The target was an ionisation energy of 5.620 eV, within 0.070 eV, and the candidates were 10 films that contain aluminium. I calculated them one at a time with r2SCAN in VASP.

The table below lists the mean nearest-neighbour distance of each candidate, taken from earlier calculations.

```
candidate	crystal structure	film	mean nearest-neighbour distance (Å)
AlIn2P3(010)	Cc	7.0 Å	2.40
Al2Si2O7(001)	C2/c	8.8 Å	1.63
ScAl3N4(11-20)	P3m1	8.0 Å	1.87
AlGa4Sb2As3(11-20)	R3m	6.2 Å	2.51
Al2InP3(11-20)	P3m1	4.0 Å	2.32
AlSb(110)	zinc blende	13.1 Å	2.66
NaAlGe(100)	P4/nmm	8.3 Å	2.72
AlGaInAs3(11-20)	P3m1	4.1 Å	2.43
AlInO3(11-20)	R3c	7.7 Å	1.90
Ga3AlN4(010)	Cm	4.7 Å	1.85
```

Among films that contain aluminium, earlier results showed mean nearest-neighbour distance and ionisation energy mostly moving in opposite directions: a larger mean nearest-neighbour distance usually meant a lower ionisation energy. This guided the choice.

1. The first candidate was Al2Si2O7(001), and its ionisation energy came out as 6.984 eV.
2. The result was above the target, so the next candidate needed a larger mean nearest-neighbour distance. I chose AlInO3(11-20) (1.90 Å), which gave 6.781 eV.
3. That was too high, so I took a crystal with a larger mean nearest-neighbour distance next: AlIn2P3(010), with a mean nearest-neighbour distance of 2.40 Å. It gave 5.595 eV.

That matched the target of 5.620 eV within the tolerance, which made this crystal the answer.